Among 10 crystals of space group P-4m2, I looked for one with a minimum direct gap of 2.2 eV, within 0.1 eV, calculating the minimum direct gap with B3LYP in PySCF for one candidate at a time. The structures were not relaxed in these calculations but had been relaxed with PBEsol before.

Below is the mean atomic mass of every candidate, which did not need to be calculated:

```
candidate  mean atomic mass (u)
HgCdTe2                     142
In2AsP                       84
CdHgS2                       94
GaBP2                        36
Ga2AsP                       61
Al2AsP                       40
ScNbO4                       34
GaAlP2                       40
InBN2                        38
TiSiC2                       25
```

To choose the next candidate, I relied on earlier results for crystals of space group P-4m2: those with a higher mean atomic mass mostly show a smaller minimum direct gap.

The search began with Al2AsP, which gave 2.9 eV.

That is too high, so I took a crystal with a higher mean atomic mass next: Ga2AsP, with a mean atomic mass of 61 u. It gave 2.2 eV.

This crystal is therefore the one sought, found after two runs.